**On the pressure required for a given minimum direct gap in HgTe (P3_221)**

This page records a search for the pressure that brings the minimum direct gap of HgTe (P3_221) to 0.604 eV (tolerance 0.007 eV), using LDA as implemented in FLEUR. The crystal structures used here had previously been relaxed with r2SCAN. Results can be obtained at 0, 0.5, 1 and 2 GPa, but not at intermediate or further settings.

Starting at 0 GPa, the calculation returns 0.755 eV. The value from the first run, taken at an end of the range, was too high. Since the search cannot go further in that direction, it proceeds to 1 GPa, where the value is 0.642 eV.

Moving in the same direction, the search continues at 2 GPa, as the previous step fell short. The result is 0.608 eV. This value meets the target within the tolerance, and the search is therefore complete.